### A search among crystals of space group C2/m for a given minimum direct gap

The goal is a minimum direct gap of 3.864 eV, within 0.100 eV. We test 13 crystals of space group C2/m one by one, using GLLB-SC in GPAW. We used structures relaxed with r2SCAN+D3(BJ).

The table lists the mean atomic mass of each candidate, which is already known.

```json
[
  {"candidate": "ZrHf4S10", "mean atomic mass (u)": 75.1},
  {"candidate": "NbS2Cl2", "mean atomic mass (u)": 45.6},
  {"candidate": "Sn2SeS3", "mean atomic mass (u)": 68.8},
  {"candidate": "SnSeS", "mean atomic mass (u)": 76.6},
  {"candidate": "GaS", "mean atomic mass (u)": 50.9},
  {"candidate": "AlTe", "mean atomic mass (u)": 77.3},
  {"candidate": "BiBr3", "mean atomic mass (u)": 112.2},
  {"candidate": "GeSnSe2S2", "mean atomic mass (u)": 68.9},
  {"candidate": "BiSbTe2Se", "mean atomic mass (u)": 133.0},
  {"candidate": "BiSbTe3", "mean atomic mass (u)": 142.7},
  {"candidate": "Sb4Te5Se", "mean atomic mass (u)": 120.4},
  {"candidate": "ZnPS3", "mean atomic mass (u)": 38.5},
  {"candidate": "HfSeS", "mean atomic mass (u)": 96.5}
]
```

In earlier results for crystals of space group C2/m, a smaller minimum direct gap mostly comes with a higher mean atomic mass. Candidates are chosen with this in mind.

1. For GaS, the first candidate, the minimum direct gap is 3.127 eV.
2. Below the target, the search moves to a lower mean atomic mass and takes ZnPS3 (38.5 u). This gives 3.809 eV.

This is the crystal sought. In total, two runs were made.